ZrTi2N3 (P-3m1): finding the pressure that gives the wanted maximum zone-centre phonon frequency without LO shift

I looked for the pressure that gives ZrTi2N3 (P-3m1) a maximum zone-centre phonon frequency without LO shift of 601 cm⁻¹, allowing 2 cm⁻¹ either way. The calculations use PBEsol in the unnamed plane-wave code. The available runs cover 0, 2.5, 5 and 7.5 GPa and nothing in between.

The first run, at 0 GPa, gives 590 cm⁻¹. My first run used a setting at one end of the available range, and the value came out too low. That left only the settings on one side. I ran 2.5 GPa next, and it gave 598 cm⁻¹.

That moved toward the target without reaching it. Next is 7.5 GPa, further on, which gives 614 cm⁻¹. The target sits between the values at 2.5 GPa and 7.5 GPa. At 5 GPa, in between, I get 607 cm⁻¹. The search ends without a match. The target, 601 cm⁻¹, falls between the results for the neighbouring settings 2.5 GPa and 5 GPa, and neither of them is close enough. I list 2.5 GPa as the nearest, with 598 cm⁻¹. Interpolating linearly between the two, I would expect the target at about 3.3 GPa.